## The strain along [0001] under uniaxial stress at which Nb2WCN2 (P3m1) reaches a target density

We search for the strain along [0001] under uniaxial stress that sets the density of Nb2WCN2 (P3m1) to 10.482 g/cm³ within 0.010 g/cm³. Each run uses PBE in SIESTA. Calculations are available only at -1.6, -0.8, 0, +0.8 and +1.6 %.

The initial setting is 0 %. It yields 10.428 g/cm³. The current result is too low. It is known that stretching a crystal usually lowers its density. This points to -0.8 %, which yields 10.481 g/cm³. The search is complete after two runs, as this result lies within the tolerance.